The question here is which strain along a shortest lattice vector under uniaxial stress sets the minimum direct gap of GaInS2 (single layer) to 1.949 eV, within 0.006 eV, and we answer it with PBE calculations in VASP. Calculations are possible at -0.5, 0, +0.5 and +1 % and at no intermediate or further settings.

We start at 0 % and obtain 1.990 eV.

Since the result is too high and one run does not fix the direction, a second run follows at -0.5 %. It gives 2.031 eV.

A linear estimate from the last two runs places the target near +0.50 %. We run at +0.5 %, the closest setting available, and obtain 1.949 eV.

This is close enough to the target of 1.949 eV, which ends the search after three runs.